Search across crystals that contain vanadium for a given formation energy

The aim is to find, among 12 crystals that contain vanadium, one with a formation energy of -0.42 eV/atom within 0.02 eV/atom. Candidates are calculated one by one using PET-OMat-S in UPET.

Earlier calculations give the following values of mean nearest-neighbour distance for the candidates.

| candidate | structure | mean nearest-neighbour distance (Å) |
|---|---|---|
| VMnSbAs | P3m1 | 2.58 |
| NbVW2Si5 | Cm | 2.64 |
| VWSi | P-62m | 2.52 |
| VZn2Au | P4/mmm | 2.73 |
| V3Re | P4/mmm | 2.61 |
| VW2N3 | P-6 | 2.03 |
| VW3CN3 | P3m1 | 2.16 |
| SrVBi2 | I4/mmm | 3.12 |
| Sc7V | P-6m2 | 3.08 |
| Nb3V2N5 | I4/mmm | 2.13 |
| Ti5VC4 | P-3m1 | 2.08 |
| Nb2VSi6 | C222 | 2.54 |

Among crystals that contain vanadium, a larger mean nearest-neighbour distance has mostly gone with a higher formation energy in earlier results. The search uses this to decide which candidate to try. We begin with VWSi, which gives -0.28 eV/atom. As the value exceeds the target, a crystal with a smaller mean nearest-neighbour distance is chosen next. This is VW3CN3, at 2.16 Å, and the result is -0.43 eV/atom. With this result inside the tolerance, the crystal sought has been found.